This part of the report searches for the strain along [11-20] under uniaxial stress that gives TiMoN2 (P-6) a density of 6.70 g/cm³, within 0.01 g/cm³, based on calculations with PBE in Quantum ESPRESSO. Only the settings -1, 0, +1 and +2 % were available for the runs.

The first run, at 0 %, gives 6.73 g/cm³. Physics gives a clear hint here: stretching a crystal usually lowers its density. With the value too high, the next setting to try was +1 %, and it produced 6.70 g/cm³. That is within the tolerance, so this run concluded the search.